We search 11 crystals that contain nitrogen for one with a longitudinal speed of sound of 10.08 km/s to within 0.10 km/s, computing each candidate in turn with PET-MAD-S 1.6 in UPET.

Known values of mean atomic mass for the candidates are as follows.

```
candidate    structure  mean atomic mass (u)
YSc4InN6          P2/m                 38.97
ScV2N2Cl         P-6m2                 35.05
Hf2Ti3Mo3N8         Pm                 56.28
SiGe4SnN8          I-4                 39.24
Sc3Al2InN6          Cm                 32.31
ZrHf4CN4           R3m                 87.32
Ca3Zr2HfN6        C2/m                 47.10
Lu4PN3           Pm-3m                 96.61
YAlN2            P-4m2                 35.98
TaNb3As2N2          Cm                 79.69
Sc2AlN3         I4/mmm                 26.49
```

For crystals that contain nitrogen, a lower longitudinal speed of sound has mostly been found together with a higher mean atomic mass, and the selection relies on this. We start with YAlN2, which gives 6.86 km/s. Too low: the next candidate needs a lower mean atomic mass. Sc3Al2InN6, at 32.31 u, yields 8.00 km/s. The value is too low. Next comes Sc2AlN3, with a lower mean atomic mass of 26.49 u, giving 10.14 km/s. No further candidates need to be examined, since this crystal meets the tolerance.